**Tuning the minimum direct gap of KF (rock salt) by thickness of a film with (001) faces**

Calculations with PBEsol, carried out in FLEUR MaX-R8.1, are used to find the thickness of a film with (001) faces that brings the minimum direct gap of KF (rock salt) to 5.46 eV, within 0.01 eV. Of all possible settings, only 5.3, 10.6, 15.9 and 21.2 Å are covered by calculations.

A first calculation at 15.9 Å returns 5.64 eV.

The result exceeds the target. To find the direction, a second run follows at 10.6 Å and yields 5.60 eV.

Moving further in the same direction, to 5.3 Å, gives 5.46 eV.

That result meets the target of 5.46 eV within the tolerance, so no further runs are needed.